At which share of Te replaced by S does the lattice parameter a of CuPtTe2 (P4/mmm) come to 3.49 Å, within 0.02 Å? This is determined with PBEsol in GPAW. The accessible settings are limited to 0, 25, 50, 75 and 100 %.

A first run at 0 % gives 3.86 Å. The value from the first run, made at an extreme setting, exceeds the target. The search therefore moves to the settings on one side, starting with 25 %, which gives 3.76 Å. From a straight line through the last two results, the target lies at about 92 %. We run at 100 %, the nearest setting available, and obtain 3.48 Å. The target of 3.49 Å is thus met within tolerance, after three runs.